Calculations with r2SCAN+rVV10, run in VASP, are made one candidate at a time to find which of 8 crystals that contain tungsten reaches a maximum atomic spin moment of 1.69 μB, within 0.06 μB. All geometries had been relaxed with PBEsol prior to the calculations reported here.

Below, the density of states near the Fermi level of each candidate is given as found in earlier calculations.

```
candidate  structure  DOS within 0.2 eV of the Fermi level (states/eV per atom)
MnWAsP          P3m1                                                      0.433
FeW3           Fm-3m                                                      0.524
MnWB2           Amm2                                                      0.323
CoW5            Cmmm                                                      0.597
RuWO5           I4mm                                                      0.363
Ba2FeWO6       Fm-3m                                                      0.208
TiNi2W        P4/mmm                                                      0.731
HfCoWSi2       I-4m2                                                      0.590
```

Earlier results for crystals that contain tungsten show that those with a higher density of states near the Fermi level mostly have a smaller maximum atomic spin moment. This guides the choice of candidates. For FeW3, the first candidate, the calculated maximum atomic spin moment is 2.44 μB. To bring the value down, the search moves to a higher density of states near the Fermi level. With 0.597 states/eV per atom, CoW5 is chosen, and it gives 1.82 μB. This is too high, so a crystal with a higher density of states near the Fermi level is tried next: TiNi2W, whose density of states near the Fermi level is 0.731 states/eV per atom. It gives 0.54 μB. No match was found. The expected density of states near the Fermi level lies between 0.597 states/eV per atom and 0.731 states/eV per atom, based on the results collected and on the rule that steered the search. None of the candidates not yet tried falls inside this interval. The one that came closest was CoW5, with 1.82 μB.